**The electron affinity of Sn (diamond) as a function of thickness of a hydrogen-capped film with (001) faces: work so far**

We want to find the thickness of a hydrogen-capped film with (001) faces at which the electron affinity of Sn (diamond) comes to 4.332 eV, to within 0.030 eV, using PBEsol calculations in GPAW 26.7.0. We can run the calculation at 6.5, 9.8, 13.1 and 16.4 Å, but not at settings between these values.

Our first calculation was done at 9.8 Å. It gives 4.168 eV.

The value is below the target. With only one point we cannot yet see the direction, so the next run was at 13.1 Å, giving 4.342 eV. The value is within the tolerance, and we stopped the search at this point, after two runs in total.